# Finding the share of Al replaced by Sn that gives Al2Cu (I4/mcm) its target density

At which share of Al replaced by Sn does the density of Al2Cu (I4/mcm) hit 5.738 g/cm³, within 0.200 g/cm³? We find out by running PBEsol calculations in VASP 6.6.1. The settings available for runs are 0, 25, 50, 75 and 100 %, and only those.

Our first run is at 75 %. It comes out at 7.490 g/cm³. Too high so far. One run is not enough to know which way to go, so a second one at 50 % follows, giving 6.749 g/cm³.

The straight line through the two most recent runs hits the target around 16 %. At 25 %, the nearest available setting, we get 5.715 g/cm³. That result is within the tolerance, which wraps up the search after three runs.